For Hf2Ta3NbC6 (Pm), the biaxial strain in the (001) plane is to be found at which the mean nearest-neighbour distance comes to 2.2359 Å, with a tolerance of 0.0020 Å. The runs are done with MACE-MPA-0 in MACE. Runs may be carried out at -3, -2, -1 and 0 %, and at no other settings.

The first run is made at 0 %, and 2.2488 Å is obtained. Because stretching a crystal usually moves its atoms apart, a value that is too high indicates on which side the next setting should lie. The setting −1 % was taken and yielded 2.2394 Å.

The direction was right, but the step was too short. A run further on, at −3 %, gives 2.2214 Å. Between −3 % and −1 % the target is crossed, so −2 % is calculated next, with 2.2302 Å as the result. Since no setting lies between −2 % and −1 %, and neither of their results is within the tolerance of the target, the search stops here. The target of 2.2359 Å is bracketed by the two results. The closest result is 2.2394 Å, at −1 %, and a straight-line estimate gives about −1.4 % for 2.2359 Å.